The aim is to find the pressure at which the Fermi velocity of Li2AuGe (F-43m) reaches 9.94 ×10⁵ m/s, within 0.02 ×10⁵ m/s. Calculations with PBE in VASP 6.6.1 are used. Runs can be made at 0, 1.5, 3 and 4.5 GPa and at no other settings.

The first run, at 0 GPa, gives 9.57 ×10⁵ m/s. With the value of the first run too low at the extreme setting, the search can proceed in one direction only. It continues with 3 GPa, giving 9.85 ×10⁵ m/s.

By linear estimate from the last two runs, the target lies at about 4.0 GPa. The run at 4.5 GPa, the nearest setting available, gives 9.95 ×10⁵ m/s. This lies within the tolerance, and the search is complete.